Using UPET with PET-OMAD-S, we search for the strain along [0001] under uniaxial stress that gives W3Mo5N8 (P-6m2) a volume per atom of 9.96 Å³, accepting any result within 0.01 Å³ of this value. Within the present set of calculations, the setting can take only the values -0.75, 0, +0.75 and +1.5 %, and values in between are not accessible.

A first calculation at 0 % gives a value of 9.90 Å³.

As the current result is too low and stretching a crystal usually gives it more volume, the search continues on the side this indicates, with +1.5 %. That run gives 9.96 Å³. This lies within the tolerance around the target of 9.96 Å³, so the search ends here after two runs.